## Volume per atom of Al5B2As5P2 (R3m) as a function of biaxial strain in the (0001) plane

At which biaxial strain in the (0001) plane does Al5B2As5P2 (R3m) have a volume per atom of 20.578 Å³, within 0.050 Å³? To be answered by r2SCAN calculations in VASP. Runs are available only at 0, +1, +2 and +3 %.

First run at 0 % gives 19.611 Å³. +2 % was chosen next because stretching a crystal usually gives it more volume and the value so far is too low. It gives 20.231 Å³.

A line through the last two results gives about +3.1 %. Nearest setting is +3 %, result 20.544 Å³. The result is close enough to 20.578 Å³. Search ends.